Finding the biaxial strain in the (0001) plane that gives CdS (wurtzite) a chosen band gap

My aim was to find the biaxial strain in the (0001) plane for which the band gap of CdS (wurtzite) comes to 1.00 eV with an accuracy of 0.01 eV. I did this with PW91 in FLEUR MaX-R8.1. For the geometry of each crystal I used structures relaxed earlier with PBE. I could only run the calculations at 0, +1, +2 and +3 %.

I started at 0 % and got 1.07 eV.
Since I had started at one end of the range and the result was too high, I could only move in one direction. I chose +2 % next, and it gave 1.00 eV.
That is close enough to the target of 1.00 eV, and the search ended after two runs.